The question here is at which biaxial strain in the (0001) plane the minimum direct gap of Zn2SeS (P3m1) reaches 2.638 eV, within 0.006 eV. I answered it with GLLB-SC calculations in GPAW. The atomic positions and cells were relaxed with PBEsol beforehand. The calculations can only be done at 0, +1.5, +3 and +4.5 %.

I started at 0 %. This gives 2.650 eV.

A value above the target at the end of the range leaves only one direction open. The run with +3 % comes next and gives 2.602 eV.

The target lies between the results at 0 % and +3 %. So the next run is at +1.5 %, between them. It gives 2.636 eV.

This value is close enough to 2.638 eV. No further runs are needed.

Interpolation between the runs suggests that 2.638 eV is reached exactly at about +1.29 %.